### Picking a crystal from crystals of space group Cm that contain arsenic by its shear modulus

Which of 11 crystals of space group Cm that contain arsenic had a shear modulus of 22.2 GPa, within 0.7 GPa? To find out, we calculated the shear modulus of one candidate at a time, using SevenNet-l3i5+D3(BJ) in SevenNet. We began by looking up the formation energy of each candidate, which earlier calculations had already provided. These values are collected here.

| candidate | formation energy (eV/atom) |
|---|---|
| AlGa4As4P | -0.36 |
| Al3Ga5As4P4 | -0.42 |
| BiSb2AsTe4S2 | -0.18 |
| GaIn5SbAs5 | -0.16 |
| GaIn5Sb3As3 | -0.11 |
| Al2GaInSbAs3 | -0.24 |
| GaIn5As6 | -0.19 |
| GaIn5Sb5As | -0.06 |
| AlGa2InSbAs3 | -0.22 |
| Al3InSbAs3 | -0.27 |
| AlIn4As4P | -0.24 |

We used a trend seen in earlier results for crystals of space group Cm that contain arsenic: those with a higher formation energy mostly had a lower shear modulus. This guided which candidate we picked.

1. The search started with Al2GaInSbAs3. The calculation gave 24.5 GPa.
2. Since the value was too high, the next candidate needed a higher formation energy. We took AlGa2InSbAs3 (-0.22 eV/atom), which gave 23.9 GPa.
3. The result was above the target. We therefore picked BiSb2AsTe4S2, with a higher formation energy of -0.18 eV/atom, and got 12.4 GPa.
4. A straight line through the last two results put the target at a formation energy of about -0.21 eV/atom. Of the candidates left, GaIn5As6 came nearest (-0.19 eV/atom), and it gave 22.2 GPa.

Since this matched the target of 22.2 GPa closely enough, we had found the crystal we wanted.